Problem: at which biaxial strain in the (0001) plane does the minimum direct gap of Ga3InO6 (R3) reach 2.128 eV, within 0.020 eV? Calculations with PBEsol in Quantum ESPRESSO answer this. At settings other than -1.2, 0, +1.2 and +2.4 %, no runs are possible.

The first run, at 0 %, gives 2.265 eV. The result lies above the target. To find the direction, a second run is made at +2.4 %: 1.959 eV. Next comes +1.2 %, the available setting nearest to +1.1 %, where a straight line through the last two runs reaches the target. It gives 2.135 eV. That result is close enough to the target of 2.128 eV, and the search stops after three runs.